## Band gap among crystals that contain gallium

For 13 crystals that contain gallium, the band gap is not yet known. The crystal that reaches 2.2 eV, within 0.2 eV, is located by calculating the candidates successively with HSE06 in VASP 6.6.1. For each of the candidates, the volume per atom is already known from previous calculations and is shown below.

| candidate | structure | volume per atom (Å³) |
|---|---|---|
| La2AlGaO6 | R-3 | 11.30 |
| GaAgSe2 | P-4m2 | 25.00 |
| Be2GaCuS4 | I-42m | 16.46 |
| ScAlGa2O6 | R3 | 9.88 |
| Al2GaCd3As3Se3 | Cm | 25.52 |
| Ga4SbP3 | P6_3mc | 22.23 |
| YGaN2 | R-3m | 11.85 |
| Ga4SiGeSe2 | I-4 | 23.67 |
| ScGaO3 | R3c | 10.65 |
| AlGaAg2S4 | I-42m | 21.45 |
| AlGaAg2Te4 | Pc | 30.83 |
| Mg2AlGa3O8 | R-3m | 10.14 |
| Ga2GeSe | I-42d | 24.01 |

For crystals that contain gallium, previous results indicate that the band gap is mostly smaller where the volume per atom is larger. The choice of the next candidate is based on this trend.

1. The search begins with La2AlGaO6. Its band gap is calculated to be 5.9 eV.
2. Since the value is too high, GaAgSe2 is calculated next, its volume per atom (25.00 Å³) being larger. The result is 0.9 eV.
3. The last two results, joined by a straight line, suggest a volume per atom of about 21.44 Å³. Among the candidates not yet calculated, AlGaAg2S4 (21.45 Å³) is closest. It gives 2.2 eV.

The calculation for AlGaAg2S4 gives 2.2 eV, which satisfies the target of 2.2 eV. In all, three runs were made.